This example asks at which strain along [11-20] under uniaxial stress the minimum direct gap of Mo2TeSeS2 (P3m1) equals 0.813 eV, to within 0.010 eV. We answer it by calculations in VASP with HSE06. These calculations start from structures that had been relaxed with PBE+D3(BJ), not with the method used for the values themselves. Calculations are available only at the following settings: -2, -1, 0, +1 and +2 %.

At +1 %, the first calculation gives 0.873 eV. This is too high, and a single run does not show which way to go. So a second run is made at −1 %. It gives 0.992 eV. A linear estimate from the last two runs puts the target at about +2.0 %. The nearest setting we can use is +2 %, and it gives 0.814 eV. The search therefore ends after three runs, since the result is within the tolerance.

For reference, the runs described above are collected in the following table, in the order they were carried out.

```
strain (%)  minimum direct gap (eV)
1                             0.873
−1                            0.992
2                             0.814
```